Using PBEsol in VASP, the effective electron mass is calculated for one candidate after another, in order to find which of 9 crystals of space group R3m reaches 0.33 mₑ within 0.01 mₑ. The values of minimum direct gap from earlier calculations are collected in the following table.

```
candidate	minimum direct gap (eV)
CdPb3Te2Se2	0.6
Al4InAs3P2	1.1
MgZn3CdS5	1.6
AlCdSbSe	0.4
RbLuAsI	2.0
Cs3RbLi2In2I12	1.0
Be3HgSe2S2	0.4
Y2ScAl2N5	2.4
MgZn3CdTe5	0.9
```

The choice is guided by earlier results for crystals of space group R3m: where the minimum direct gap is larger, the effective electron mass is mostly larger as well.

Starting with RbLuAsI, the calculated effective electron mass is 0.70 mₑ.

Since the value is too high, a candidate with a smaller minimum direct gap is chosen, namely MgZn3CdTe5 (0.9 eV). The calculation gives 0.09 mₑ.

A straight line through the last two results puts the target at a minimum direct gap of about 1.3 eV. Of the crystals left, Al4InAs3P2 comes nearest, with 1.1 eV. It gives 0.33 mₑ.

This lies within the tolerance, and the crystal is accordingly the one sought.